We look for the biaxial strain in the (001) plane that brings the band gap of Al2CoO4 (spinel) to 0.759 eV (tolerance 0.004 eV), calculating with PBEsol in the unnamed plane-wave code. Calculations can be done at 0, +1.2, +2.4 and +3.6 % and at no other setting.

The first run, at 0 %, gives 0.844 eV. We started at the end of the range, and the result came out too high. That leaves settings on one side only. Next is +2.4 %, which gives 0.788 eV.

Drawing a straight line through the last two results gives roughly +3.6 %. The nearest setting we can use is +3.6 %, and it gives 0.757 eV. Close enough to the target of 0.759 eV. The search ends after three runs.

For reference, the full set of runs in the order they were done:

| strain (%) | band gap (eV) |
|---|---|
| 0 | 0.844 |
| 2.4 | 0.788 |
| 3.6 | 0.757 |